Task: find the share of Pb replaced by Si at which the effective hole mass of ZnPbCl6 (single layer) reaches 2.248 mₑ, within 0.100 mₑ. Each trial is an r2SCAN calculation in VASP. Keep in mind that calculations are possible at 0, 33.3, 66.7 and 100 % only.

At 100 %, the first run gives 1.912 mₑ.

Since the starting setting was an extreme one and its result came out too low, the search can only move in one direction. Trying 66.7 % gives 2.451 mₑ.

No setting meets the tolerance. The target of 2.248 mₑ lies between the results for 66.7 % and 100 %, two neighbouring settings, but neither is close enough. The closer one is 66.7 %, with 2.451 mₑ. A straight line between the two results reaches 2.248 mₑ at about 79 %.